## Screening films that contain arsenic by work function

Here we search 10 films that contain arsenic for a work function of 4.381 eV, to within 0.030 eV. Each candidate is calculated in turn with PBEsol, using SIESTA. Each candidate's mean nearest-neighbour distance is available from earlier work, summarised here:

| candidate | crystal structure | film | mean nearest-neighbour distance (Å) |
|---|---|---|---|
| BaNi2As2(001) | C2/m | 7.8 Å | 2.4864 |
| CaCo2As2(101) | – | 7 Å, As at the surface | 2.3846 |
| In2BAsP2(100) | I-4m2 | 5.7 Å | 2.3098 |
| MnNiAs2(11-20) | – | 7 Å, Mn at the surface | 2.3977 |
| BaRh2As2(101) | I4/mmm | 11.5 Å | 2.5853 |
| CoNiAs2(001) | Pnnm | 12.7 Å | 2.3328 |
| CaCo2SbAs(101) | – | 7 Å, Sb at the surface | 2.4337 |
| CaCo2AsP(101) | – | 7 Å, P at the surface | 2.3277 |
| KFe2As2(101) | I4/mmm | 3.6 Å | 2.5229 |
| RuAsN(100) | Pmn2_1 | 5.7 Å | 1.9294 |

Among films that contain arsenic, a larger mean nearest-neighbour distance has mostly gone with a smaller work function in earlier results. That is used here to pick candidates.

1. We start with CaCo2As2(101). Its work function comes out at 4.484 eV.
2. The result is above the target. Moving to a larger mean nearest-neighbour distance, we try CaCo2SbAs(101) (2.4337 Å), which gives 4.392 eV.

That matches 4.381 eV closely enough, so this crystal is the one.